Which of the crystals of space group R3m that contain arsenic has the desired elastic constant C33?

Among 9 crystals of space group R3m that contain arsenic, the search is for a crystal with an elastic constant C33 of 142 GPa, allowing 4 GPa. Each candidate's elastic constant C33 is computed in turn with PBEsol in VASP 6.6.1. The following table gives the mean nearest-neighbour distance for every candidate, taken from earlier calculations.

| candidate | mean nearest-neighbour distance (Å) |
|---|---|
| In4As3P | 2.6017 |
| AlInAs2 | 2.5002 |
| Ga3In2As4P | 2.4578 |
| Al3B2As3P2 | 2.1944 |
| B5As2P3 | 1.9727 |
| In5As2P3 | 2.5636 |
| GaAl3As4 | 2.4575 |
| Ga5As2P3 | 2.3759 |
| Al5As2P3 | 2.3861 |

The choice of candidates is guided by a trend seen in earlier results for crystals of space group R3m that contain arsenic, in which a larger mean nearest-neighbour distance is mostly accompanied by a lower elastic constant C33.

For Ga5As2P3, the first crystal examined, the result is 162 GPa. With the value above the target, Al5As2P3 is chosen for its larger mean nearest-neighbour distance of 2.3861 Å. Its result is 156 GPa. Since the value is too high, the next candidate should have a larger mean nearest-neighbour distance. GaAl3As4, with 2.4575 Å, gives 141 GPa. This is the crystal the search was meant to find, and it took three runs to reach it.